### Finding the pressure that gives a target lattice parameter a for ScPbPBr2 (P-6m2)

Question: at what pressure does the lattice parameter a of ScPbPBr2 (P-6m2) reach 4.2041 Å, within 0.0070 Å? I answered this with r2SCAN+rVV10 calculations in the unnamed code. Only 0, 1.5, 3 and 4.5 GPa can be run, and nothing in between.

I began at 0 GPa and got 4.2561 Å.
Current result: too high. Pressure usually shortens the lattice parameters, so the correction points one way, and 3 GPa is the next run. It gives 4.1632 Å.
The last two runs, joined by a straight line, reach the target at roughly 1.7 GPa. At 1.5 GPa, the nearest possible setting, the result is 4.2054 Å.
The target was 4.2041 Å, and this result is within the tolerance, which ends the search.